My aim was to find the biaxial strain in the (001) plane for which the minimum direct gap of Ta2O5 (Pmm2) comes to 5.01 eV with an accuracy of 0.02 eV. I did this with PBE0@PBE in GPAW 26.7.0. The crystal structures used here had already been relaxed with PBEsol. My calculations are limited to the settings 0, +1.2, +2.4 and +3.6 %.

I began with a run at +3.6 %, which gave 4.74 eV. I began with the extreme setting, but the value it gave was too low. All remaining settings lay on one side of it. With +2.4 % I obtained 4.91 eV. Using the last two runs for a linear estimate, I expected the target at roughly +1.7 %. At +1.2 %, the closest setting I had, the result was 5.02 eV. Since this lies within the tolerance, I took it as the final result and stopped.

I have collected every run in the following table, keeping the order in which they were done.

```
strain (%)  minimum direct gap (eV)
3.6                            4.74
2.4                            4.91
1.2                            5.02
```